The task: find the share of Co replaced by Ni at which Co5Cu (Cm) has a net spin moment per atom of 0.77 μB, give or take 0.04 μB. Calculations with rSCAN, run in VASP, will answer it. For the geometry, the structures were taken as relaxed earlier with PBE. Keep in mind that runs can only be done at the following settings: 0, 20, 60 and 80 %.

To begin, a run at 0 % yields 1.48 μB. The first run already used a setting at the end of the range, and its value came out too high. That leaves only the settings on one side of it, so the next run uses 20 %. It gives 1.30 μB. From the last two runs, a linear estimate puts the target at roughly 79 %. We take 80 %, the nearest available setting, and obtain 0.75 μB. That is within the tolerance of the target, so the search is finished.